Which of the crystals that contain sodium has the wanted band gap

The search covers 11 crystals that contain sodium. The goal is a band gap of 2.11 eV, within 0.08 eV. Each candidate is calculated in turn with PBE in GPAW 26.7.0.

The formation energy of each candidate is known from earlier calculations. The table lists it.

| candidate | structure | formation energy (eV/atom) |
|---|---|---|
| Na2CuAgO4 | Amm2 | -0.792 |
| NaLiTe2 | P6_3/mmc | -0.665 |
| Na2Tl2PBr | P4mm | -0.454 |
| NaCoO2 | Pmmn | -1.150 |
| Na3Ta2AgSb2O12 | R3 | -1.923 |
| Na8TeSeO10 | P1 | -1.407 |
| BaNaLi4Si2 | Pmm2 | -0.166 |
| KNa2SbCl6 | P4/m | -1.367 |
| Na2MgSnSe4 | C2/m | -0.900 |
| Na2S | antifluorite | -1.088 |
| RbNaSe | Cmcm | -0.926 |

Earlier results for crystals that contain sodium show that a higher formation energy mostly goes with a smaller band gap. This guides the choice among the candidates.

The search starts with BaNaLi4Si2. The result is 0.00 eV.

The value is too low. So the next pick is KNa2SbCl6, whose formation energy is lower, at -1.367 eV/atom. It gives 1.19 eV.

This is below the target. A candidate with a lower formation energy is needed, and Na3Ta2AgSb2O12 (-1.923 eV/atom) is chosen. It gives 2.07 eV.

This crystal meets the target of 2.11 eV. The search stops here.